**The biaxial strain in its plane at which MoSeS (single layer) reaches a target band gap**

Calculations with PBE in GPAW were used to find the biaxial strain in its plane at which MoSeS (single layer) has a band gap of 1.35 eV, within 0.02 eV. Runs can be performed at 0, +0.5, +1 and +2 %, and at no other setting.

The starting point was +0.5 %, which gave 1.44 eV. The value was too high, but one run cannot show the direction. We therefore ran a second calculation at 0 % and obtained 1.55 eV. From the last two runs, a linear estimate puts the target at about +0.91 %. The run at the nearest setting, +1 %, yielded 1.34 eV. This meets the tolerance. In total, the search required three runs.

The runs described in this section are listed below in the order of execution.

| strain (%) | band gap (eV) |
|---|---|
| 0.5 | 1.44 |
| 0 | 1.55 |
| 1 | 1.34 |